For Al3Co (Cu3Au type), the thickness of a film with (111) faces giving a density of states near the Fermi level of 0.75 states/eV per atom (within 0.01 states/eV per atom) is determined by a series of LDA runs in Quantum ESPRESSO. Calculations are available for 4.3, 6.5, 8.6 and 10.8 Å only.

The first calculation, at 10.8 Å, results in 0.46 states/eV per atom.

Since the value at the extreme setting was already too low, the search is limited to the settings on one side. 8.6 Å is tried next and gives 0.54 states/eV per atom.

The direction was correct, though the target was not yet reached. At 6.5 Å, further along, 0.63 states/eV per atom is obtained.

The last step went the right way but not far enough, so 4.3 Å, further on, is tried next. It gives 0.74 states/eV per atom.

This is within the tolerance, and the search is ended.